The aim is to find the biaxial strain in the (100) plane at which Sn2SeS3 (Pm) has a band gap of 0.84 eV, to within 0.02 eV. Each trial setting is calculated with PBE+D3 using CP2K. Before these calculations, all structures were relaxed with a different method, PBE+D3(BJ). Runs are available at 0, +1, +2 and +3 % and at no other settings.

We begin at 0 % and obtain 0.92 eV.
With the first run at a limit of the range and its value too high, the remaining choices all lie on one side. The run at +2 % yields 0.72 eV.
Fitting a straight line through the last two runs, we expect the target near +0.8 %. The closest setting available is +1 %, and there the result is 0.83 eV.
With this result inside the tolerance, we stop after three runs.